This section describes how I searched 11 crystals of space group P-4m2 that contain phosphorus for a density of states near the Fermi level of 1.49 states/eV per atom (within 0.04 states/eV per atom), computing the density of states near the Fermi level for each candidate in turn with PBE in GPAW 26.7.0. Each candidate's mean atomic mass is known in advance, as shown in the table below.

```
candidate	mean atomic mass (u)
Li2CrCoP2	31
BSbP2	49
Fe2CuAuP2	72
Sb2AsP	87
AlSbP2	53
Cu2PF	44
Ba3Hf3Al2P2	106
Li2HfCoP2	52
Co2PCl	46
Li2MnCoP2	32
Li2FeCoP2	32
```

To choose among the candidates, I relied on earlier results for crystals of space group P-4m2 that contain phosphorus: in these, the density of states near the Fermi level is mostly higher where the mean atomic mass is higher.

The first candidate is BSbP2, whose density of states near the Fermi level comes out as 0.33 states/eV per atom. Since the result falls short of the target, the next candidate has a higher mean atomic mass. I took Sb2AsP (87 u) and obtained 0.40 states/eV per atom. The value is below the target. Moving to a higher mean atomic mass, I calculated Ba3Hf3Al2P2, whose mean atomic mass is 106 u, and found 1.50 states/eV per atom. The search therefore ends here, with this crystal as the one sought.